For 12 crystals of two elements, the question is which one has a mean nearest-neighbour distance of 2.5767 Å within 0.0300 Å. Runs use PBE with VASP, one crystal at a time.

For every candidate the mean atomic mass is available beforehand:

| candidate | structure | mean atomic mass (u) |
|---|---|---|
| ZrNb5 | P2/m | 92.6 |
| Fe3Co | R-3m | 56.6 |
| TiTa3 | Cmmm | 147.7 |
| TaGa | P4/mmm | 125.3 |
| ScPd5 | F-43m | 96.2 |
| MgF2 | Pa-3 | 20.8 |
| Ta2Te5 | I4/mmm | 142.8 |
| Sc3Cd | P6_3/mmc | 61.8 |
| BeH2 | P3_121 | 3.7 |
| FeS | I-4m2 | 44.0 |
| TiP | NiAs type | 39.4 |
| CoAg | P4/mmm | 83.4 |

Earlier results for crystals of two elements show that those with a higher mean atomic mass mostly have a larger mean nearest-neighbour distance. This trend guides the choice of candidates, and it applies only to crystals of two elements.

Sc3Cd comes first and gives 3.1685 Å.

This is too high, so a crystal with a lower mean atomic mass is next: BeH2, with 3.7 u. It gives 1.4264 Å.

A linear estimate through the last two points gives a mean atomic mass of about 42.1 u, so FeS, at 44.0 u, is next. It yields 2.2170 Å.

Drawing a straight line through the last two results gives a mean atomic mass near 62.3 u. Fe3Co, with 56.6 u, is the closest left and gives 2.4650 Å.

The search did not find the wanted crystal. Its mean atomic mass should fall between 56.6 u and 61.8 u, going by the rule followed and the results from four runs. No candidate left untried lies in that interval. The closest result was for Fe3Co, with 2.4650 Å.